Tuning the volume per atom of GeO2 (rutile) by strain along [100] under uniaxial stress

The question addressed here is what strain along [100] under uniaxial stress gives GeO2 (rutile) a volume per atom of 9.31 Å³, allowing a deviation of 0.01 Å³. It is answered by calculations with r2SCAN+rVV10 in VASP. Runs can be carried out at -1, 0, +1 and +2 % and at no other settings.

At -1 %, the initial calculation yields 9.25 Å³. The result up to this point is too low. Given that stretching a crystal usually gives it more volume, the setting 0 % is taken next, and it gives 9.28 Å³. According to a straight line through the last two values, the target should be met at roughly +1.0 %. The run at +1 %, the nearest setting available, gives 9.31 Å³. This result is close enough to the target, within the stated tolerance, and the search ends at this point.

The runs described above are listed below in the order in which they were carried out.

\begin{tabular}{lr}
\hline
strain (\%) & volume per atom (Å³) \\
\hline
-1 & 9.25 \\
0 & 9.28 \\
1 & 9.31 \\
\hline
\end{tabular}